For BAs (zinc blende), the biaxial strain in the (001) plane was sought at which the band gap equalled 0.926 eV to within 0.020 eV. The band gap was calculated with PBEsol using Quantum ESPRESSO. Runs were possible only at the following settings: 0, +0.75, +1.5 and +2.25 %.

At +1.5 %, the initial calculation yielded 0.777 eV.

This was lower than the target. A single result did not show in which direction to move, so the calculation was repeated at 0 %, which gave 1.090 eV.

The last two results, joined by a straight line, pointed to roughly +0.79 %. Since +0.75 % was the nearest available setting, the run was made there, giving 0.931 eV.

This value satisfied the tolerance set for the target, and the search finished after three runs in total.